This section determines the biaxial strain in the (10-10) plane that gives LiTaO3 (R3c) a minimum direct gap of 5.000 eV, within 0.008 eV, from TASK calculations in VASP 6.6.1. The crystal structures come from a prior relaxation with r2SCAN. The available settings are limited to -1.6, -0.8, 0, +0.8 and +1.6 %.

We start at 0 % and obtain 4.963 eV.

Since one run alone does not reveal the direction and the value is too low, we try -1.6 % next and obtain 5.001 eV.

This satisfies the tolerance, and the search concludes.